### Finding a crystal with a target minimum optical phonon frequency among crystals that contain indium

The task is to find which of 10 crystals that contain indium has a minimum optical phonon frequency of 114.3 cm⁻¹, within 3.0 cm⁻¹. The minimum optical phonon frequency is calculated for one candidate at a time with r2SCAN in the unnamed plane-wave code.

The table below lists the volume per atom of every candidate, as known from earlier calculations.

<table>
<tr><th>candidate</th><th>volume per atom (Å³)</th></tr>
<tr><td>In2S3 (I4_1md)</td><td>30.807</td></tr>
<tr><td>LaInCu2 (Heusler)</td><td>20.116</td></tr>
<tr><td>InAuPd2 (P3m1)</td><td>17.390</td></tr>
<tr><td>Al5InP6 (P3m1)</td><td>21.365</td></tr>
<tr><td>InAuPdSn (P3m1)</td><td>21.209</td></tr>
<tr><td>Sc3InN4 (I4/mmm)</td><td>11.706</td></tr>
<tr><td>InWO4 (Cmmm)</td><td>12.038</td></tr>
<tr><td>Sc2GaIn2N5 (C2/m)</td><td>11.521</td></tr>
<tr><td>Al3GaInSb5 (R3m)</td><td>30.442</td></tr>
<tr><td>Al5In3N8 (Pm)</td><td>12.214</td></tr>
</table>

To choose the next candidate, the workflow relies on earlier results for crystals that contain indium: in these, a larger volume per atom mostly comes with a lower minimum optical phonon frequency.

First up is Al5InP6, with a result of 50.0 cm⁻¹. The result is below the target. We move to a crystal with a smaller volume per atom, Sc2GaIn2N5 at 11.521 Å³, and obtain 112.2 cm⁻¹. Its result is within the tolerance, so the search stops here with this crystal as the answer.